We want to find, among 14 crystals that contain lithium, one with a formation energy of −1.2467 eV/atom, give or take 0.0800 eV/atom. I calculate the formation energy with vdW-DF-cx in SIESTA for one candidate after the other. Earlier calculations give the volume per atom for every candidate, as follows:

| candidate | volume per atom (Å³) |
|---|---|
| LiMgSb (half-Heusler) | 21.978 |
| Na3LiH4 (Pm-3m) | 13.153 |
| LiIr (WC type) | 13.256 |
| SrLi2 (cubic Laves) | 31.880 |
| Li2WSnO6 (R3) | 10.699 |
| LiAlGe (half-Heusler) | 18.267 |
| LiMgAl (half-Heusler) | 21.581 |
| Li5In3O4 (C2/m) | 15.197 |
| BaLiH3 (cubic perovskite) | 12.673 |
| LiW6Se8 (R-3) | 20.258 |
| Li2O (antifluorite) | 8.653 |
| LiTaS3 (R3c) | 18.675 |
| Li4AgCl5 (I4/mmm) | 17.932 |
| LiSbO3 (R-3) | 11.724 |

For crystals that contain lithium, earlier results suggest that the volume per atom and the formation energy mostly rise together: a larger volume per atom tends to mean a higher formation energy. I chose the candidates with this in mind.

First came LiMgSb. Its formation energy came out at −0.3743 eV/atom. That is too high, so the next candidate has a smaller volume per atom: Li5In3O4, with 15.197 Å³. It gave −1.2431 eV/atom. That matches the target of −1.2467 eV/atom within the tolerance, so this is the crystal I was looking for. It took two runs to find it.